Picking one of the crystals of space group Amm2 by its bulk modulus

The aim is to find, among 13 crystals of space group Amm2, one with a bulk modulus of 175.0 GPa, to within 9.0 GPa. Candidates are calculated one after another with PET-OMat-S, using UPET. Here are the volumes per atom of all candidates, taken from earlier calculations.

```
candidate,volume per atom (Å³)
RbKBaSr5,60.99
Zr2VCo3Si3,13.90
Co2Pt4Ge3,14.56
TaV2Mn3Sn2,15.56
TaNb5As6,17.80
W3MoSi7Ge,13.86
ZrNbAg2,18.84
Ni3Ru7,12.98
Cd3CoSe3S,26.60
TaNb2CN2,11.25
Ca2CuGe,24.96
CaZn2CdO4,15.45
Mn2Fe5Co,11.33
```

Among crystals of space group Amm2, a larger volume per atom has mostly gone with a lower bulk modulus in earlier results. The search uses this to pick candidates.

For ZrNbAg2, the first candidate, the result is 119.2 GPa. Below the target. Next is TaNb2CN2, with a volume per atom of 11.25 Å³, which is smaller. The calculation gives 304.8 GPa. A straight line through the last two results puts the target at a volume per atom of about 16.56 Å³. Of the crystals left, TaV2Mn3Sn2 comes nearest, at 15.56 Å³, and gives 99.1 GPa. Through the last two results a straight line suggests a volume per atom near 13.97 Å³. Zr2VCo3Si3, at 13.90 Å³, is the nearest of the remaining candidates and gives 170.0 GPa. That matches the target 175.0 GPa within the tolerance, and the search ends after four runs.